This search concerns AgCl (rock salt): which pressure brings its change in volume per atom to −0.9 %, within 0.1 %? Each run is a calculation with r2SCAN in VASP 6.6.1. Runs can be carried out at the following settings only: 0.5, 1, 1.5 and 2 GPa.

A first run is made at 1 GPa. It gives −1.8 %. This is too low. One run does not show which direction to take, so a second run is made at 1.5 GPa. It gives −2.7 %.

Drawing a straight line through the last two results places the target at about 0.50 GPa. The run is made at 0.5 GPa, the nearest setting, and gives −0.9 %. This value meets the tolerance, and no further runs are needed.